## Density of ZnSe (wurtzite) as a function of pressure

The aim is to find the pressure at which ZnSe (wurtzite) has a density of 5.435 g/cm³, within 0.020 g/cm³. The density is calculated with Stillinger-Weber in LAMMPS 22 Jul 2025. Calculations are available only at 0, 1, 2, 3 and 4 GPa.

At 3 GPa, the first run yields 5.500 g/cm³. So far the value is too high. The next setting, 2 GPa, is chosen on the side indicated by the fact that pressure raises the density, and it gives 5.426 g/cm³. The target value 5.435 g/cm³ is reached within the tolerance, which ends the search. An exact value of 5.435 g/cm³ corresponds, by interpolation between the runs, to about 2.12 GPa.